Search across 10 crystals that contain molybdenum. Target formation energy: -0.284 eV/atom ± 0.030 eV/atom. Each candidate is run with PET-MAD-S 1.6 in UPET. Earlier calculations supply volume per atom for all candidates, listed below.

| candidate | volume per atom (Å³) |
|---|---|
| TiTaMo4 (Cmmm) | 16.19 |
| ZrMo2N3 (P-3m1) | 10.65 |
| TaMoN2 (C2/m) | 10.42 |
| Al2Mo3 (P4/mbm) | 15.19 |
| W2MoSiC2 (Amm2) | 12.10 |
| WMoSi2Ge2 (Cmmm) | 14.17 |
| WMoN2 (Pnnm) | 9.98 |
| W2MoGe6 (C222) | 14.92 |
| Rh9Mo (P-6m2) | 13.97 |
| WMo2N3 (P-3m1) | 9.99 |

Earlier results for crystals that contain molybdenum show that a larger volume per atom mostly comes with a higher formation energy. This guides the choice of candidate.

W2MoSiC2 is run first and gives -0.051 eV/atom. The result is above target, so TaMoN2, with a smaller volume per atom of 10.42 Å³, is next. It gives -0.823 eV/atom. This lies below the target. A crystal with a larger volume per atom is tried next: ZrMo2N3, at 10.65 Å³. The result is -0.801 eV/atom. Search closed without a match. From the results so far and the selection rule, the wanted crystal should have a volume per atom between 10.65 Å³ and 12.10 Å³, but none of the untried candidates falls in that range. Closest result: -0.051 eV/atom for W2MoSiC2.